Screening crystals that contain antimony for a wanted value of maximum zone-centre phonon frequency without LO shift

The task is to pick from 16 crystals that contain antimony one whose maximum zone-centre phonon frequency without LO shift is 121.14 cm⁻¹, to within 20.00 cm⁻¹. I run PBEsol calculations in SIESTA for one candidate after another. Known in advance is the mean atomic mass of each candidate, as follows.

```
candidate,mean atomic mass (u)
GaSbAs2 (R3m),85
AlGaSbAs (P3m1),73
GaInSb2 (C222),107
AlSbP2 (R3m),53
Ga2SbAs2P (Cm),74
NaLi2Sb (Heusler),40
GaInBiSb (R3m),129
BaSbCl (Cc),98
Au3Sn2Sb4 (P-3m1),146
In2SbAs (R3m),107
InBSb2 (C222),92
MgHgSb (half-Heusler),116
TaSbO5 (Cmmm),55
PdSb4 (Ccce),119
PbSb2O6 (P-31m),61
GaInSbP (Pmm2),84
```

Among crystals that contain antimony, a higher mean atomic mass has mostly gone with a lower maximum zone-centre phonon frequency without LO shift in earlier results, and this guides my choice.

For GaSbAs2, my first candidate, I obtain 269.46 cm⁻¹. The value is too high, so the next candidate is GaInSb2, with a higher mean atomic mass of 107 u. It yields 154.13 cm⁻¹. Linear estimate: a mean atomic mass of about 113 u. Among the remaining crystals MgHgSb is closest, with 116 u, and I find 150.67 cm⁻¹. Too high. I move to a higher mean atomic mass and choose PdSb4 (119 u), which gives 127.89 cm⁻¹. This crystal meets the requirement, and the search ends.